Target: a maximum zone-centre phonon frequency without LO shift of 798.7 cm⁻¹, within 20.0 cm⁻¹, among 10 crystals of space group R3m. Method: PET-OMAD-S+D3(BJ) in UPET 0.3.1, one candidate per run.

The following values of bulk modulus come from earlier calculations on the candidates.

| candidate | bulk modulus (GPa) |
|---|---|
| Sc2AlIn2N5 | 212.97 |
| AlIn4Sb3As2 | 51.90 |
| Ga5As4P | 73.13 |
| Ga7Sb2As5 | 63.66 |
| InSb3S6 | 47.64 |
| Al2GaIn2N5 | 168.87 |
| Y2Sc2AlN5 | 196.12 |
| ScAl2GaN4 | 236.49 |
| Si7SnC8 | 205.43 |
| ZnGeN2 | 166.88 |

For crystals of space group R3m, earlier results suggest that the bulk modulus and the maximum zone-centre phonon frequency without LO shift mostly rise together. Candidates with a higher bulk modulus are therefore expected to have a higher maximum zone-centre phonon frequency without LO shift.

InSb3S6 is calculated first, and its maximum zone-centre phonon frequency without LO shift is 303.8 cm⁻¹.

The result lies below the target, which points to a higher bulk modulus. The next candidate is Si7SnC8, with 205.43 GPa, and it gives 918.8 cm⁻¹.

Assuming a linear relation through the last two results, the target corresponds to a bulk modulus of about 174.62 GPa. The remaining candidate closest to this is Al2GaIn2N5, with a bulk modulus of 168.87 GPa, and it yields 805.9 cm⁻¹.

With this the search is complete. This crystal meets the target of 798.7 cm⁻¹ within the tolerance.